**The share of Si replaced by Ga at which HfTiSi4 (Amm2) reaches a given distance to the site's neighbours**

This part of the data set asks at which share of Si replaced by Ga the distance to the site's neighbours of HfTiSi4 (Amm2) reaches 2.6805 Å, within 0.0010 Å. The answer comes from calculations with SevenNet-l3i5 in SevenNet 0.13.0. Within this data set, results can only be looked up at 0, 5, 12.5 and 25 %.

At 25 %, the first calculation gives 2.6897 Å. The first run used a setting at one end of the available range, and its value came out too high. Only settings on one side of it remain, so the next run uses 12.5 %. It gives 2.6799 Å.

That lies close enough to the target of 2.6805 Å, so no further runs are needed. An interpolation between the runs puts the setting for exactly 2.6805 Å at about 13.27 %.